## A target volume per atom sought across crystals that contain iron

This record addresses the following question: which of 11 crystals that contain iron has a volume per atom of 12.187 Å³, within 0.200 Å³? The volume per atom is calculated for one candidate at a time with MACE-MPA-0 in MACE.

The mean atomic mass, known for all candidates, is given in the table below.

```
candidate          mean atomic mass (u)
TiFe2BiO6 (R3)                     46.5
FeNi (R-3m)                        57.3
Sc2FeBiO6 (R3)                     45.1
Fe6NiPt (P4/mmm)                   73.6
ZnFe3C (Pm-3m)                     49.0
Fe2Mo (P6_3/mmc)                   69.2
FeCo2WP2 (Pmc2_1)                  69.9
FePdPt2 (P4/mmm)                  138.1
Al2FeCo (Heusler)                  42.2
FeSb2 (Fmmm)                       99.8
Fe2GeSn (P-6m2)                    75.8
```

The search draws on a tendency seen in earlier results for crystals that contain iron, where those with a higher mean atomic mass mostly also have a larger volume per atom. The first calculation, for FeSb2, yields 19.884 Å³. The value is above the target. Next comes a crystal with a lower mean atomic mass: Al2FeCo, at 42.2 u. Its result is 11.606 Å³. A linear estimate from the last two results places the target near a mean atomic mass of 46.2 u. The closest remaining candidate is TiFe2BiO6, at 46.5 u, which yields 12.203 Å³. This crystal is the one that was sought, and the search ends here.